Target: a maximum zone-centre phonon frequency without LO shift of 411.56 cm⁻¹ ± 2.00 cm⁻¹ for MoTeS (R3m). Parameter varied: biaxial strain in the (0001) plane. Method: LDA, CP2K. Only the settings -3, -1.5, 0, +1.5 and +3 % are available for the calculations.

Run 1, at 0 %, gives 419.40 cm⁻¹.

This is too high. As the direction is not yet known, a second run is made at -3 %, giving 434.13 cm⁻¹.

Drawing a straight line through the two latest results puts the target near +1.6 %, so the next run is at +1.5 %. It gives 411.49 cm⁻¹.

That lies within the tolerance, and no further runs are needed.